**A target electron affinity for CdS (zinc blende) and the thickness of a film with (110) faces that yields it**

This search concerns CdS (zinc blende). We want its electron affinity to come to 4.80 eV, within 0.03 eV, by choosing the thickness of a film with (110) faces. Each setting is calculated with LDA in VASP 6.6.1. Structure relaxation was done separately, with PBE. The runs are limited to 6.3, 10.5, 14.6 and 18.8 Å.

The first run is at 18.8 Å. It gives 5.05 eV. The first run used the setting at one end of the range, and its result was too high. Only settings on one side of it are left. The next run uses 14.6 Å. It gives 4.95 eV.

The step went in the right direction. It was not large enough. At 6.3 Å we get 4.52 eV. The results at 6.3 Å and 14.6 Å lie on either side of the target. A run at 10.5 Å, between them, gives 4.79 eV. This value is close enough to the target. No further runs are needed.